We searched 10 crystals that contain lead for a crystal whose effective electron mass equals 0.69 mₑ to within 0.03 mₑ, calculating one candidate at a time with PBE in SIESTA.

The table below gives the band gap for each candidate, as obtained in previous calculations.

| candidate | structure | band gap (eV) |
|---|---|---|
| Mg5PbSe6 | P3m1 | 1.6 |
| LaScPbO4 | I4mm | 2.1 |
| PbZrO3 | Amm2 | 2.6 |
| Li2MgPbP2O8 | P-3 | 4.7 |
| Cs2CdPbBr3Cl3 | Cmmm | 1.7 |
| BaZr2PbO6 | Pmm2 | 3.3 |
| LaTaPb2O6 | C2/m | 1.9 |
| HgPb4SeS4 | Cm | 0.8 |
| PbSe2O5 | P2_1/c | 2.4 |
| SrPbS2O6 | Pm | 3.7 |

Earlier results for crystals that contain lead showed that those with a larger band gap mostly had a larger effective electron mass. This guided the choice of candidates.

The initial candidate, LaTaPb2O6, gave an effective electron mass of 0.36 mₑ. The next candidate, PbZrO3, was chosen for its larger band gap of 2.6 eV, because the previous value was too low. It gave 0.36 mₑ. The value was below the target. A crystal with a larger band gap, BaZr2PbO6 at 3.3 eV, was calculated next and yielded 0.67 mₑ. This matched the target of 0.69 mₑ within the tolerance, so this crystal was the one being looked for.